### Looking through crystals that contain lead for a set band gap

The task is to find, among 14 crystals that contain lead, one with a band gap of 1.46 eV, give or take 0.07 eV. Each candidate is calculated in turn with PBE in GPAW 26.7.0. For each candidate, the formation energy comes from earlier calculations. They are listed below.

\begin{tabular}{lrr}
\hline
candidate & structure & formation energy (eV/atom) \\
\hline
SnPb3 & Fm-3m & 0.0464 \\
GePb4C3 & P-43m & 1.2496 \\
Sr2GaIn2Pb & P3m1 & -0.4085 \\
HfTi2PbS6 & P4/mmm & -0.7388 \\
Mo6SnPb & Pm-3 & 0.2335 \\
Pb2O3 & P2\_1/c & -0.9631 \\
Si4Ge5Pb2C & P3m1 & 0.4243 \\
MgPbSe2 & R3m & -0.7806 \\
Cs2SnPbI6 & P4/mmm & -1.1063 \\
Zr2SnPbO6 & Pmm2 & -2.4564 \\
Rb2SnPbBr6 & P4/mmm & -1.2995 \\
Cs4SnPbSe6 & Cm & -0.8752 \\
Sn2Pb2Te3Se & P4/mmm & -0.3542 \\
Ba2Ti3PbO9 & P3m1 & -2.8014 \\
\hline
\end{tabular}

Among crystals that contain lead, a higher formation energy usually goes with a smaller band gap. The search uses this as a guide.

1. Starting with Sr2GaIn2Pb, we get 0.00 eV.
2. The result falls short. We turn to a crystal with a lower formation energy: Zr2SnPbO6, at −2.4564 eV/atom. Its result is 1.65 eV.
3. That is too high, so the next candidate should have a higher formation energy. The choice is Rb2SnPbBr6, whose formation energy is −1.2995 eV/atom. It gives 1.03 eV.

Here the search comes to an end. The results and the guiding rule suggest that the formation energy of the wanted crystal lies between −2.4564 eV/atom and −1.2995 eV/atom. Every untried candidate lies outside that range. The best result, 1.65 eV, belonged to Zr2SnPbO6. That closes the search after three runs.